### Finding the biaxial strain in the (001) plane that gives Si3Ge (P2/m) a target maximum zone-centre phonon frequency without LO shift

We look for the biaxial strain in the (001) plane that brings the maximum zone-centre phonon frequency without LO shift of Si3Ge (P2/m) to 516 cm⁻¹, with a tolerance of 1 cm⁻¹. Each run uses Tersoff in LAMMPS 22 Jul 2025. Only the settings 0, +0.8, +1.6 and +2.4 % are available for runs.

The search begins at 0 %, which gives 529 cm⁻¹.

The first value is too high, and the setting behind it already lies at the edge of the range. The remaining candidates all lie on one side, and +1.6 % comes next. It yields 516 cm⁻¹. With this result the search is complete.